### Minimum direct gap of SiGe5N8 (Pm) as a function of pressure, and where it meets the target

At what pressure does the minimum direct gap of SiGe5N8 (Pm) come to 2.376 eV, within 0.040 eV? The runs below, done with PBE in VASP, answer this. I should say that runs are possible at 0, 5, 10 and 20 GPa and at nothing in between.

The first run, at 20 GPa, gave 2.854 eV.

Next comes 5 GPa, with a result of 2.401 eV. The reason for this choice is that the first run, at an end of the available settings, gave a value that was too high, which leaves only one side open.

That meets the target within the tolerance, so there was no need to go further. In all, the search used two runs.